### Which of the crystals of space group P3m1 comes closest to the wanted isotopically pure lattice thermal conductivity at 300 K

Among 12 crystals of space group P3m1, one is sought whose isotopically pure lattice thermal conductivity at 300 K equals 6 W/(m K) to within 1 W/(m K). Candidates are calculated one by one with PBEsol in the unnamed code. Known values of mean atomic mass for the candidates are listed below.

| candidate | mean atomic mass (u) |
|---|---|
| Al3SbAsP | 51 |
| Hg4Te2SeS | 146 |
| Ga6SbP5 | 58 |
| Al3GaIn2As6 | 69 |
| Zn4Te2SeS | 78 |
| Ga3SbP2 | 65 |
| MgCd5Te4Se2 | 105 |
| ZnCd2Se3 | 88 |
| Zn3TeS2 | 65 |
| Cd4Te2SeS | 102 |
| Al2GaInN4 | 37 |
| In2SbAs | 107 |

In earlier results for crystals of space group P3m1, the mean atomic mass and the isotopically pure lattice thermal conductivity at 300 K mostly move in opposite directions: a higher mean atomic mass comes with a lower isotopically pure lattice thermal conductivity at 300 K. The search uses this.

The calculation for Zn4Te2SeS, the first candidate, yields 8 W/(m K). Since the value is too high, the search moves to a higher mean atomic mass. ZnCd2Se3, with 88 u, gives 5 W/(m K). This crystal fulfils the condition. The search ends after two runs.